Which of the crystals of space group R-3 that contain oxygen has the wanted band gap

The target was a band gap of 1.66 eV, within 0.10 eV. The candidates were 12 crystals of space group R-3 that contain oxygen. I calculated one at a time, with LDA in CP2K. The table lists the mean atomic mass of each candidate. These values were known beforehand.

\begin{tabular}{lr}
\hline
candidate & mean atomic mass (u) \\
\hline
La2ZnNiO6 & 49.79 \\
NaY2FeO6 & 35.26 \\
MgZrB2O6 & 23.31 \\
GaInO3 & 46.51 \\
Sc2O3 & 27.58 \\
CaMgSi2O6 & 21.65 \\
KSbO3 & 41.77 \\
ScAlO3 & 23.99 \\
NaLa2FeO6 & 45.26 \\
AlGaO3 & 28.94 \\
CdTiO3 & 41.65 \\
NaSc2FeO6 & 26.47 \\
\hline
\end{tabular}

I chose by mean atomic mass. In earlier results for crystals of space group R-3 that contain oxygen, crystals with a higher mean atomic mass mostly have a smaller band gap. The first run was for CdTiO3. It gave a band gap of 3.00 eV. Too high. Next was La2ZnNiO6, with a higher mean atomic mass of 49.79 u. The result was 0.98 eV. A linear estimate from the last two results points to a mean atomic mass near 47.05 u. The closest remaining candidate is GaInO3 (46.51 u). The result was 1.71 eV. That matches 1.66 eV within the tolerance. This is the one. It took three runs.